Selecting a crystal from crystals with the half-Heusler structure that contain lead by its formation energy

The formation energy of 10 crystals with the half-Heusler structure that contain lead is to be calculated with PBEsol in VASP, one candidate at a time, until one meets -0.30 eV/atom within 0.05 eV/atom.

The candidates and their volumes per atom, known from earlier calculations, are listed below.

```
candidate  volume per atom (Å³)
YGaPb                      26.5
YAuPb                      25.5
NbRhPb                     20.0
YZnPb                      24.4
HfPdPb                     21.5
NiPbC                      15.2
MnCoPb                     18.1
ErZnPb                     24.5
LiTbPb                     24.2
NbCoPb                     17.8
```

Earlier results for crystals with the half-Heusler structure that contain lead show that those with a larger volume per atom mostly have a lower formation energy, and this guided the choice of candidates. The search starts with ErZnPb, for which the formation energy is -0.36 eV/atom. With the result too low, the search moves to LiTbPb, whose volume per atom of 24.2 Å³ is smaller, and obtains -0.30 eV/atom. With -0.30 eV/atom, LiTbPb meets the target of -0.30 eV/atom, and the search ends after two runs.